Problem: find one of 12 crystals of space group R3m with a Debye temperature of 197.1 K, allowing 20.0 K. Calculations use PET-MAD-S 1.6 in UPET 0.3.1, one candidate at a time.

The table lists the known mean atomic mass of every candidate.

| candidate | mean atomic mass (u) |
|---|---|
| AlCuTe2 | 86 |
| TiNbN2 | 42 |
| CsKICl | 84 |
| Mg3ZnTe3Se | 75 |
| Mg2AuN | 65 |
| Zn5Te3Se2 | 87 |
| Hg2PBr | 128 |
| ZrTi2MoN4 | 42 |
| Cd2AsCl | 84 |
| Al3In4P7 | 54 |
| VGaC2 | 36 |
| CsKPt4Se6 | 119 |

In earlier results for crystals of space group R3m, crystals with a higher mean atomic mass mostly have a lower Debye temperature. This rule, which applies to crystals of space group R3m, directs the search.

For Al3In4P7, the first candidate, the calculation gives 357.0 K.

The result exceeds the target. We therefore choose CsKICl, whose mean atomic mass is higher (84 u), and obtain 137.6 K.

A linear estimate based on the last two runs points to a mean atomic mass of about 76 u. Mg3ZnTe3Se, at 75 u, is the nearest remaining choice and gives 204.9 K.

This is the required crystal. The search took three runs.